### A crystal with a given minimum direct gap among crystals that contain aluminium

Target: a minimum direct gap of 5.680 eV, within 0.200 eV. Candidates: 12 crystals that contain aluminium. Each is calculated with AM05 in SIESTA, one at a time. Structures were taken from an earlier relaxation with PBE. The mean atomic mass of each candidate is already known. It is listed below.

| candidate | mean atomic mass (u) |
|---|---|
| GaAlN2 (P3m1) | 31.18 |
| Al4GeO8 (C2/m) | 23.73 |
| Ga3AlAs4 (Cm) | 66.98 |
| Al2O3 (R-3c) | 20.39 |
| Sc3AlIn2N6 (P3m1) | 39.63 |
| LuAl3O6 (R3) | 35.19 |
| Al2In3P5 (R3m) | 55.33 |
| AlGa5P6 (Cm) | 46.79 |
| TiAl2PbO6 (I-42m) | 40.50 |
| Al4GaP5 (I-4) | 33.25 |
| AlGaInN3 (P3m1) | 42.26 |
| Sc3AlGa2N6 (P3m1) | 32.11 |

The choice is guided by earlier results for crystals that contain aluminium. In these, the minimum direct gap is mostly smaller where the mean atomic mass is higher. First candidate: Sc3AlIn2N6. Result: 1.609 eV. This is too low. A crystal with a lower mean atomic mass is next: Al2O3, with 20.39 u. It gives 5.780 eV. This is the crystal sought. The search ends after two runs.